Task: find the strain along [001] under uniaxial stress at which YScAlN3 (Imm2) has a band gap of 0.799 eV (tolerance 0.009 eV). Method: r2SCAN, in GPAW 26.7.0. Given: calculations can be carried out at 0, +1.2, +2.4 and +3.6 % and at no intermediate or further setting.

First result, at 0 %, is 0.971 eV. Since the first run already sat at an end of the range and came out too high, every remaining candidate lies on one side of it. Next: +2.4 %. Result: 0.855 eV.

A straight line through the last two runs reaches the target at about +3.6 %. The nearest available setting is +3.6 %, which gives 0.795 eV. The target is 0.799 eV, and this result is within the tolerance. Total: three runs.

The following table gives every run above, in chronological order.

```
strain (%)  band gap (eV)
0                   0.971
2.4                 0.855
3.6                 0.795
```